Using MACE-MPA-0 in MACE, we will calculate the maximum zone-centre phonon frequency without LO shift of 9 crystals of space group P4/mmm one by one until we find one at 357.5 cm⁻¹, allowing a deviation of 10.0 cm⁻¹. Since the volume per atom of each candidate was calculated earlier, we can list it right away:

| candidate | volume per atom (Å³) |
|---|---|
| Ca2LiInO4 | 13.7 |
| AlCoBi2O6 | 11.1 |
| ZrZn4Bi2As2 | 23.5 |
| SrMgO2 | 14.4 |
| BaNb2SnO6 | 14.1 |
| NaScNb2O6 | 12.8 |
| BaHfSO2 | 18.3 |
| Sr3Nb2SnO9 | 13.8 |
| Cr2FeSnC | 12.1 |

What do earlier results for crystals of space group P4/mmm tell us? Mostly, a larger volume per atom goes together with a lower maximum zone-centre phonon frequency without LO shift, and we will let this guide the choice.

First on the list is ZrZn4Bi2As2, which gives a maximum zone-centre phonon frequency without LO shift of 162.1 cm⁻¹.

Because the result is too low, we choose BaHfSO2, whose volume per atom of 18.3 Å³ is smaller. Its result is 357.8 cm⁻¹.

Here we have found the crystal we wanted, after two runs.